### Biaxial strain in the (001) plane required for a specified mean nearest-neighbour distance in AlIn5As4P2 (Pm)

For AlIn5As4P2 (Pm), the biaxial strain in the (001) plane is varied until the mean nearest-neighbour distance equals 2.5422 Å within 0.0020 Å. Each run is a PBE calculation in VASP. The accessible settings are limited to -2.4, -1.6, -0.8 and 0 %.

The first run, at 0 %, gives 2.5737 Å. Value so far: too high. Known behaviour: stretching a crystal usually moves its atoms apart. Next setting: -0.8 %, result 2.5627 Å. A straight line through the last two runs reaches the target at about -2.29 %. The nearest available setting is -2.4 %, which gives 2.5418 Å. The target of 2.5422 Å is met within tolerance, and the search stops here.